## Finding a crystal with the right mean nearest-neighbour distance among crystals of space group I-4m2

Which of 10 crystals of space group I-4m2 has a mean nearest-neighbour distance of 2.0046 Å, within 0.0200 Å? We calculate the mean nearest-neighbour distance with PBE in VASP, one candidate at a time. For every candidate, the mean atomic mass is already known. The table lists it.

| candidate | mean atomic mass (u) |
|---|---|
| ZrSi4Ge5 | 56.67 |
| CdCo2O3 | 46.38 |
| ZrHfSiGeO8 | 41.54 |
| TiSnSe4 | 80.41 |
| YNbO4 | 40.97 |
| In5As2P3 | 81.69 |
| Al2TlP3 | 58.54 |
| CeFeCoP2 | 63.37 |
| Cd5TeSe2S2 | 91.17 |
| Ti2Mo2CN | 52.28 |

For crystals of space group I-4m2, earlier results suggest that a higher mean atomic mass usually goes with a larger mean nearest-neighbour distance. This helps us decide which candidate to try. Our first calculation is for TiSnSe4, with a result of 2.5747 Å. The result is above the target. Following the rule of thumb, we move to a lower mean atomic mass and choose CdCo2O3 (46.38 u), which gives 2.0126 Å. This is within the tolerance of the target, so this crystal is the one we were looking for.